### Search over strain along [010] under uniaxial stress for the volume per atom of SiO2 (Pna2_1)

For SiO2 (Pna2_1), the strain along [010] under uniaxial stress giving a volume per atom of 15.8 Å³, within 0.1 Å³, was sought. The runs used PBEsol in VASP. Runs were available for 0, +1.2, +2.4 and +3.6 %, and only for these.

The run at 0 % came first and yielded 15.2 Å³. +1.2 % was run next and gave 15.4 Å³. It lay on the side indicated by physics, since stretching a crystal usually gives it more volume and the value so far had been too low. A straight line through the last two runs reached the target at about +3.6 %. The nearest available setting was +3.6 %, which gave 15.8 Å³. The result lay within the tolerance of the target, so no further runs were made.